The aim is a bulk modulus of 59.1 GPa, within 3.0 GPa, among 12 crystals that contain lanthanum. Each candidate gets its own PBEsol calculation in VASP 6.6.1.

Known formation energies of the candidates, taken from earlier calculations:

```
candidate      structure  formation energy (eV/atom)
LaNiSb      half-Heusler                     -0.8751
K2LaScTe4           C2/m                     -1.3249
LaY3Se4            Pm-3m                     -1.8679
LaAgSb2           P4/nmm                     -0.7774
LaO            rock salt                     -2.9927
LaScAl2O6         P4/mmm                     -3.2101
LaScO3             P-6m2                     -3.2927
LaAuSb2           P4/nmm                     -0.8081
LaTlHg2          Heusler                     -0.4857
La2MnCdO6            R-3                     -2.5697
LaAl2Cu3O6          C2/m                     -2.0937
LaPd2Pb           P4/mmm                     -0.5455
```

For crystals that contain lanthanum, past results show a higher formation energy usually together with a lower bulk modulus. Candidates are picked accordingly.

LaScAl2O6 is calculated first and gives 211.6 GPa.

Above target, so the next pick is LaTlHg2, whose formation energy, -0.4857 eV/atom, is higher. Result: 60.8 GPa.

That matches the target within tolerance, and the search ends with this crystal.